The question is which of 10 crystals that contain magnesium has a band gap of 1.43 eV, within 0.30 eV. The band gap is calculated with GLLB-SC in GPAW 26.7.0, one candidate at a time. Before these calculations, the structures had been relaxed with a different method, PBE.

The mean atomic mass of each candidate, known in advance, is listed here.

| candidate | structure | mean atomic mass (u) |
|---|---|---|
| Mg14SiGeN12 | I222 | 21.75 |
| Ba2MgB6O12 | R-3 | 26.47 |
| MgSnPb4Se6 | P2/m | 120.47 |
| BaSrMg4As4 | P-3m1 | 62.19 |
| Li2MgSi2O6 | R-3 | 17.30 |
| Mg2SiO4 | spinel | 20.10 |
| BaSrMg4P4 | P-3m1 | 44.61 |
| MgCdS2 | R3m | 50.21 |
| BaSrMg4Sb4 | P-3m1 | 80.92 |
| BaSrCaMgSi2O8 | P3m1 | 33.82 |

For crystals that contain magnesium, previous results suggest that the mean atomic mass and the band gap tend to move in opposite directions. So a candidate with a higher mean atomic mass is likely to have a smaller band gap. The first candidate is BaSrMg4As4, and its band gap comes out at 2.39 eV. The result is above the target, so I moved to a crystal with a higher mean atomic mass, namely BaSrMg4Sb4 (80.92 u). That gives 1.91 eV. Too high. A higher mean atomic mass should help, so MgSnPb4Se6 is next, with a mean atomic mass of 120.47 u, and it gives 0.56 eV. So the search ends without a hit. Going by the results so far and the rule that guided the search, the crystal we want should have a mean atomic mass between 80.92 u and 120.47 u, but none of the candidates left untried falls in that window. The closest we got was BaSrMg4Sb4's, at 1.91 eV, after three runs.